**Screening crystals that contain hafnium for a target density of states near the Fermi level**

The question is which of 12 crystals that contain hafnium reaches a density of states near the Fermi level of 0.63 states/eV per atom within 0.02 states/eV per atom. Calculations with PBE in GPAW address one candidate at a time.

The mean nearest-neighbour distance of each candidate is known from earlier calculations:

\begin{tabular}{lrr}
\hline
candidate & structure & mean nearest-neighbour distance (Å) \\
\hline
Hf2AlGa & Cmmm & 2.96 \\
HfRhGe & P-62m & 2.63 \\
HfRhSi & P-62m & 2.59 \\
Hf2ZnPt & P4mm & 2.81 \\
HfTa3As2C2 & P3m1 & 2.40 \\
Hf2NbN3 & P-3m1 & 2.24 \\
HfTa2O6 & P-3m1 & 2.15 \\
Hf3Ge2 & P4/mbm & 2.72 \\
Hf3Al2WC2 & P3m1 & 2.39 \\
ZrHfZn2 & P4mm & 2.82 \\
HfC & P6\_3/mmc & 2.23 \\
HfVGe2 & P4/mmm & 2.64 \\
\hline
\end{tabular}

The choice relies on earlier results for crystals that contain hafnium: where the mean nearest-neighbour distance is larger, the density of states near the Fermi level is mostly higher.

The search begins with HfVGe2, which gives 0.89 states/eV per atom. Above target. Hf3Al2WC2, whose mean nearest-neighbour distance is smaller at 2.39 Å, gives 0.31 states/eV per atom. By a linear estimate from the last two results, the target lies at about 2.53 Å in mean nearest-neighbour distance. Next is HfRhSi (2.59 Å): 0.64 states/eV per atom. This crystal satisfies the search for 0.63 states/eV per atom. Total: three runs.